Among 13 crystals that contain silicon, we look for a band gap of 3.286 eV. A deviation of up to 0.100 eV is accepted. Candidates are calculated one by one with revTPSS, using VASP 6.6.1. The atomic positions and cells were first relaxed with LDA. We already have the mean atomic mass for all candidates. They are listed here.

| candidate | mean atomic mass (u) |
|---|---|
| Fe4Si3Pb (R3) | 64.35 |
| SnSiO4 (C2) | 35.13 |
| Mg2SiGeN4 (P2_1) | 25.67 |
| HfTiSi2 (Pmc2_1) | 70.63 |
| Si3Ge3N8 (R3) | 29.59 |
| NiPtSiGe (Pmn2_1) | 88.62 |
| Si3SnO8 (P3m1) | 27.58 |
| SiC2N4 (Pm) | 15.45 |
| SiGeO4 (Cmmm) | 27.45 |
| ZrVSiGe (Pmm2) | 60.72 |
| Lu2Si3O9 (P6_3/mcm) | 41.30 |
| Si3Ge2C (P3m1) | 40.25 |
| Zn2SiGeN4 (P2_1) | 35.94 |

Among crystals that contain silicon, earlier results link mean atomic mass and band gap: those with a higher mean atomic mass mostly have a smaller band gap. This helps us pick.

We start with Fe4Si3Pb. The result is 0.000 eV. The result is below the target. Next: a crystal with a lower mean atomic mass, namely Mg2SiGeN4 (25.67 u). Result: 3.628 eV. A straight line through the last two results reaches the target at a mean atomic mass near 29.32 u. The closest candidate still left is Si3Ge3N8 (29.59 u), which gives 3.317 eV. This is the crystal we wanted. It took three runs.